**Exercise: matching a minimum direct gap within a set of crystals that contain sulfur**

Problem: which of 12 crystals that contain sulfur has a minimum direct gap of 2.68 eV, within 0.10 eV? The minimum direct gap is calculated for one candidate at a time with PBE0@PBE in GPAW 26.7.0. Before these calculations, all structures were relaxed with a different method, PBEsol. The mean atomic mass of each candidate is already known and listed below.

| candidate | mean atomic mass (u) |
|---|---|
| MgZn6HgS8 (P3m1) | 55 |
| ZnSiS3 (Cc) | 38 |
| NaHS (Pbcm) | 19 |
| GaInS3 (R3c) | 56 |
| Cs2Pt3Se2S2 (Fmm2) | 119 |
| B2CS (R3m) | 16 |
| Y8Te3SO8 (P4/mmm) | 63 |
| Cd8Te5S3 (P3m1) | 102 |
| AlBiS3 (R3c) | 66 |
| InAgS2 (I-42d) | 72 |
| RuS2 (Pa-3) | 55 |
| BaAg2S2 (P-3m1) | 83 |

Since earlier results for crystals that contain sulfur show that a higher mean atomic mass mostly comes with a smaller minimum direct gap, the mean atomic mass serves as a guide.

For MgZn6HgS8, the first candidate, the result is 2.86 eV. To bring the value down, Y8Te3SO8 is calculated (mean atomic mass 63 u, higher): 3.33 eV. The value for Y8Te3SO8 went the wrong way, which shows that mean atomic mass alone does not decide the outcome. We go on. To bring the value down, BaAg2S2 is calculated (mean atomic mass 83 u, higher): 2.68 eV. This is the crystal we were looking for, so the search ends.